The search concerned AsI3 (P-31m): at which number of layers would its minimum direct gap be 2.042 eV, within 0.010 eV? It was carried out with PBE+D3(BJ) in Quantum ESPRESSO. Only the settings 1, 2, 3 and 4 layers were open to calculation.

At 3 layers, the first calculation yielded 2.071 eV. As the result lay above the target and the direction was not yet known, a second run was made at 1 layer. This gave 2.252 eV.

Since the last step had gone in the wrong direction, 4 layers, on the other side, was taken next. It gave 2.037 eV. It fell within the tolerance, so the search stopped at this point.